The target is a minimum direct gap of 1.337 eV, with a tolerance of 0.100 eV, among 10 crystals of space group R3m. Each candidate is calculated separately with PBEsol in SIESTA. These runs start from structures that had already been relaxed with PBE.

Here is the mean atomic mass for all candidates, which was known beforehand.

| candidate | mean atomic mass (u) |
|---|---|
| ZrC | 51.62 |
| Ti2AlPt2P | 90.64 |
| Si6SnC7 | 26.52 |
| Ti2AlNi2P | 45.18 |
| Ti2AlPd2P | 61.09 |
| Al3Ga2AsP4 | 41.92 |
| KBrO3 | 33.40 |
| MgScGaO4 | 29.00 |
| Ga5As4P | 67.93 |
| Al6GaSbAs6 | 57.35 |

For crystals of space group R3m, earlier results link a higher mean atomic mass to a smaller minimum direct gap in most cases. This is used to pick the next candidate. The search begins with Al6GaSbAs6, which gives 0.163 eV. That is too low, so the next pick has a lower mean atomic mass: Al3Ga2AsP4, with 41.92 u. It gives 1.500 eV. Drawing a straight line through the last two results gives a mean atomic mass of roughly 43.80 u. The closest remaining match is Ti2AlNi2P at 45.18 u, with a result of 0.371 eV. The closest we got was 1.500 eV for Al3Ga2AsP4. Based on the computed values and the rule the search followed, the mean atomic mass we are looking for should lie between 41.92 u and 45.18 u. There is no untried candidate in that range, so the search stops here.